Which of 13 crystals that contain bismuth has a mean nearest-neighbour distance of 2.8822 Å, within 0.0300 Å? To find out, we calculate the mean nearest-neighbour distance of one candidate after another with PBE in VASP.

The mean atomic mass of each candidate is already known and is listed in the following table.

```
candidate              mean atomic mass (u)
ScFeBiO (P4/nmm)                       81.4
TaNb3Bi2As2 (Cm)                      128.4
ZrCoBi (half-Heusler)                 119.7
AlInBiSb (R3m)                        118.1
Al3GaBi4 (P-43m)                      123.3
LuV2BiO8 (I-4)                         51.2
Pd3Bi2S2 (C2/m)                       114.5
Au3PtSn2Bi2 (P3m1)                    180.2
Y2Pt2BiSb (R3m)                       149.8
Ag2Bi3 (P-3m1)                        168.5
KLiNbBiO6 (R3)                         44.4
LiBiSe2 (R-3m)                         93.5
YAlBi2O6 (P4/mmm)                      63.0
```

Since earlier results for crystals that contain bismuth show that a higher mean atomic mass mostly goes with a larger mean nearest-neighbour distance, the mean atomic mass serves as a guide in this search.

For Pd3Bi2S2, the first crystal calculated, the result is 2.4893 Å. To bring the value up, we go to a higher mean atomic mass. The candidate Ag2Bi3, at 168.5 u, gives 3.0425 Å. A straight line through the last two results places the target at a mean atomic mass of about 152.9 u. The closest remaining candidate is Y2Pt2BiSb (149.8 u), which gives 2.8583 Å. This is the crystal that was looked for, so the search ends here.